### Screening crystals of space group I-42d for a specified minimum direct gap

Among 9 crystals of space group I-42d, a minimum direct gap of 1.085 eV (tolerance 0.100 eV) is sought. Each candidate is calculated in turn with LDA using SIESTA. Each candidate's mean atomic mass is available in advance, as listed here.

| candidate | mean atomic mass (u) |
|---|---|
| ZnSiAs2 | 60.83 |
| Al2CS | 24.51 |
| AlAgTe2 | 97.51 |
| NaAlS2 | 28.52 |
| GaAlN2 | 31.18 |
| InAgS2 | 71.70 |
| Ga2AsP | 61.34 |
| LiBO2 | 12.44 |
| CdSiAs2 | 72.58 |

For crystals of space group I-42d, previous results link a higher mean atomic mass to a smaller minimum direct gap in most cases, which informs the next choice.

The search starts with Al2CS, which gives 1.529 eV. Since the value is above the target, a candidate with a higher mean atomic mass follows: GaAlN2, at 31.18 u. Result: 3.264 eV. The result for GaAlN2 moved away from the target, against the rule of thumb. Mean atomic mass alone does not decide the outcome. The search continues. To bring the value down, ZnSiAs2 is taken next, with a higher mean atomic mass of 60.83 u. It gives 1.137 eV. This is the crystal sought, and the search ends.